### Picking a crystal from films that contain iridium by its surface energy

Among 12 films that contain iridium, the search looks for one whose surface energy comes to 2.0 J/m², give or take 0.1 J/m², calculating candidates one by one with SevenNet-0 in SevenNet 0.13.0.

For every candidate, the mean nearest-neighbour distance is known from previous calculations, as the following table shows.

| candidate | crystal structure | film | mean nearest-neighbour distance (Å) |
|---|---|---|---|
| Ba2IrO4(100) | I4/mmm | 6.0 Å | 2.225 |
| TiIrO4(100) | Cmmm | 6.4 Å | 1.908 |
| Co3Ir(110) | Cmc2_1 | 8.7 Å | 2.466 |
| Pt4Ir(001) | I4/m | 7.9 Å | 2.679 |
| HfCoIrSi2(110) | Cmme | 9.5 Å | 2.362 |
| Na4IrO4(001) | I4/m | 9.5 Å | 2.099 |
| PtIrO4(100) | P-42_1m | 4.6 Å | 1.936 |
| CoIrSi2(001) | P2_1 | 4.6 Å | 2.305 |
| LaIrSi3(100) | I4mm | 8.5 Å | 2.520 |
| Au2PtIr(11-20) | P-6m2 | 6.9 Å | 2.663 |
| PtIrSi2(001) | P2_1/m | 6.0 Å | 2.390 |
| RhIrO4(100) | Cmmm | 9.6 Å | 1.953 |

Past results for films that contain iridium suggest that a larger mean nearest-neighbour distance mostly comes with a higher surface energy. The search leans on that tendency when picking candidates.

The first candidate is RhIrO4(100), and its surface energy comes out at 1.0 J/m². That is too low, so the next candidate should have a larger mean nearest-neighbour distance: PtIrSi2(001), with 2.390 Å. It gives 0.8 J/m². Contrary to the rule of thumb, PtIrSi2(001) lands further from the target, a reminder that the mean nearest-neighbour distance does not tell the whole story. The search continues from here. Since the value is below the target, the search moves to a crystal with a larger mean nearest-neighbour distance, namely Pt4Ir(001) (2.679 Å), which gives 2.0 J/m². This result is close enough to the target of 2.0 J/m², which makes this crystal the one sought.